Locating a target maximum zone-centre phonon frequency without LO shift among crystals of space group P2/c

The task is to pick, from 8 crystals of space group P2/c, a crystal with a maximum zone-centre phonon frequency without LO shift of 479.74 cm⁻¹ within 30.00 cm⁻¹. We calculate the maximum zone-centre phonon frequency without LO shift with PET-MAD-S 1.6 in UPET, one candidate at a time. The following table gives the known mean atomic mass for every candidate.

```
candidate	mean atomic mass (u)
MgWS4	56
AlAgMo2O8	38
ZrSiO4	31
CsSbSe2	103
AlAgTe2O8	43
ZrHfO4	56
KSbSe2	80
PdSn2Pb2	152
```

Since earlier results for crystals of space group P2/c show that a higher mean atomic mass mostly goes with a lower maximum zone-centre phonon frequency without LO shift, this trend serves as a guide in the search.

The first candidate is AlAgTe2O8, and its maximum zone-centre phonon frequency without LO shift comes out as 796.51 cm⁻¹. This is too high, so we turn to a crystal with a higher mean atomic mass: KSbSe2, with 80 u. It gives 219.35 cm⁻¹. Since the result is too low, we move to MgWS4, whose mean atomic mass of 56 u is lower. Its result is 462.96 cm⁻¹. This is the crystal that was sought, so the search ends here.